### Selection from crystals that contain magnesium for a given minimum direct gap

Goal: among 8 crystals that contain magnesium, one with a minimum direct gap of 1.398 eV, within 0.060 eV. Candidates run one by one with PBE in VASP. Relaxation of the structures was done earlier, with r2SCAN. Candidates and their known mean atomic mass:

| candidate | structure | mean atomic mass (u) |
|---|---|---|
| MgZn2O3 | I4/mmm | 33.84 |
| MgCdSnO3 | Pmm2 | 50.57 |
| MgCd2Te3 | Cmc2_1 | 105.32 |
| MgCdSeS | P3m1 | 61.94 |
| MgCd2Se3 | Cmc2_1 | 81.01 |
| NaMgAlSe3 | C2/c | 51.87 |
| MgZnO2 | R-3m | 30.42 |
| Mg4ZnO5 | C2/m | 24.26 |

For crystals that contain magnesium, earlier results link a higher mean atomic mass mostly to a smaller minimum direct gap, which guides the next choice.

Start with MgZn2O3. Its minimum direct gap is 2.731 eV. This is too high, so a crystal with a higher mean atomic mass is taken next: MgCd2Se3, whose mean atomic mass is 81.01 u. It gives 1.224 eV. That is too low, so the next candidate has a lower mean atomic mass: MgCdSeS, with 61.94 u. It gives 1.727 eV. The search ended without a match after three runs. From the results so far and the search rule, the wanted crystal should have a mean atomic mass between 61.94 u and 81.01 u, but no untried candidate falls in that range. The closest result was that of MgCd2Se3, at 1.224 eV.